Which share of Al replaced by Ga gives AlP (zinc blende) a refractive index of 3.065, within 0.020? Runs with PBE in VASP settle it. The available settings are 0, 25, 50, 75 and 100 %, and no others.

Starting point: 0 %, giving 2.853. With the starting setting at one end of the range giving too low a value, all remaining candidates lie on one side. Running 25 % gives 2.956. A linear estimate based on the last two runs gives about 51 %. The closest setting available is 50 %, with 3.055. That meets the target 3.065 within the tolerance. Search complete after three runs.

The following table gives every run described above, listed in the order of execution.

```
share replaced (%),long-wavelength refractive index
0,2.853
25,2.956
50,3.055
```